This search looked among 12 crystals of three elements for one with a band gap of 1.49 eV, within 0.10 eV, calculating one candidate after another with GLLB-SC in GPAW. These calculations used structures relaxed previously with r2SCAN+D3(BJ).

Known values of the mean atomic mass for the candidates were as follows:

\begin{tabular}{lrr}
\hline
candidate & structure & mean atomic mass (u) \\
\hline
AlBN2 & Pmm2 & 16.45 \\
In2SeS & Cm & 85.17 \\
Mo2SeS3 & P2\_1/m & 61.18 \\
H2SeO3 & P1 & 21.50 \\
Sb4Se3S3 & Pmn2\_1 & 82.01 \\
BiSbTe3 & P3m1 & 142.71 \\
ZnPS3 & C2/m & 38.51 \\
Hg2ICl & I4mm & 140.88 \\
Sn3Se2S4 & P-1 & 71.37 \\
Zr2PtS6 & P-31m & 63.32 \\
Mo2Se3S & P3m1 & 76.81 \\
Mo2Se3S & P2/m & 76.81 \\
\hline
\end{tabular}

The candidates were ordered using earlier results for crystals of three elements: in those, a higher mean atomic mass mostly meant a smaller band gap. The search began with H2SeO3, which gave 7.15 eV. This was too high, so a crystal with a higher mean atomic mass came next: BiSbTe3, whose mean atomic mass was 142.71 u. It gave 0.58 eV. By a straight line through the last two points, the target lay at a mean atomic mass of about 125.92 u. Among the remaining candidates Hg2ICl was nearest (140.88 u) and gave 2.66 eV. Across three runs, the best result was 0.58 eV, obtained for BiSbTe3. The results and the rule guiding the search indicated that the wanted crystal should have a mean atomic mass between 140.88 u and 142.71 u. Since no untried candidate lay in that range, the search was ended there.